# The Debye temperature of crystals that contain zirconium and the search for a specified value

The task is to identify which of 15 crystals that contain zirconium has a Debye temperature of 347 K, within 20 K. The Debye temperature is calculated with PBEsol in Quantum ESPRESSO, one candidate at a time. The candidates and their mean nearest-neighbour distance, as known from earlier calculations, are given in the table below.

| candidate | structure | mean nearest-neighbour distance (Å) |
|---|---|---|
| SrZrO3 | Pnma | 2.1732 |
| Zr2TaB6 | R-3m | 2.0232 |
| Zr3TiH8 | I4/mmm | 1.9734 |
| ZrHf2B6 | R-3m | 2.0411 |
| SrZrO3 | cubic perovskite | 2.2361 |
| ZrCu | CsCl type | 2.7896 |
| ZrFe2Si2 | I4/mmm | 2.3571 |
| Ba2ZrTiO6 | Fm-3m | 2.1692 |
| Zr2SN2 | P-3m1 | 2.2572 |
| ZrO2 | P4_2/nmc | 2.0738 |
| ZrSi3C4 | Amm2 | 1.9211 |
| ZrGeC2 | P3m1 | 2.0284 |
| ZrPN3 | Amm2 | 1.7356 |
| ZrHf2SnO8 | Pmmm | 2.0754 |
| ZrCoP | half-Heusler | 2.4417 |

In earlier results for crystals that contain zirconium, the crystals with a larger mean nearest-neighbour distance mostly have a lower Debye temperature. The search makes use of this.

The first calculation, for ZrHf2SnO8, gives 511 K.

As the result exceeds the target, the next candidate should have a larger mean nearest-neighbour distance. ZrCoP, at 2.4417 Å, is chosen and yields 492 K.

The value is above the target. A larger mean nearest-neighbour distance is therefore sought, and ZrCu (2.7896 Å) is calculated next, giving 251 K.

The screening stops here without a result. Taken together, the computed values and the selection rule indicate a mean nearest-neighbour distance between 2.4417 Å and 2.7896 Å for the wanted crystal, and none of the candidates still untried lies in that range. The value closest to the target of 347 K was 251 K, obtained for ZrCu.